At which biaxial strain in the (100) plane does the mean nearest-neighbour distance of Fe7Ni (Pmmm) come to 2.463 Å, within 0.001 Å? PET-OMat-S calculations in UPET were used to find out. The available runs covered -2, -1, 0, +1 and +2 %, and nothing in between or beyond.

The search started at 0 %, which gave 2.457 Å.

The last result was too low. The next setting, +1 %, was chosen on the side indicated by the fact that stretching a crystal usually moves its atoms apart. It gave 2.463 Å.

This satisfied the target value, 2.463 Å, within the tolerance. The search was stopped after two runs.